Which of 9 crystals of space group C2/m has a maximum zone-centre phonon frequency without LO shift of 249.39 cm⁻¹, within 3.00 cm⁻¹? The maximum zone-centre phonon frequency without LO shift is calculated for one candidate at a time. The calculations use MEAM in LAMMPS 22 Jul 2025.

The table below shows the known mean atomic mass of each candidate.

```
candidate	mean atomic mass (u)
Li4Mg	10
Co3Ni2	59
Co7Cu	60
Ni5Pt	81
CoNi2	59
FeCo3	58
NiCu4	63
NiCu6	63
MnFeCo2Ni4	58
```

Among crystals of space group C2/m, a higher mean atomic mass mostly goes with a lower maximum zone-centre phonon frequency without LO shift. Earlier results show this. We use it to pick the next candidate.

1. Co7Cu is calculated first. The result is 259.38 cm⁻¹.
2. This lies above the target. A higher mean atomic mass should help. NiCu4 is taken next, with a mean atomic mass of 63 u. The result is 248.87 cm⁻¹.

That is close enough to 249.39 cm⁻¹. So this crystal is the answer. It took two runs.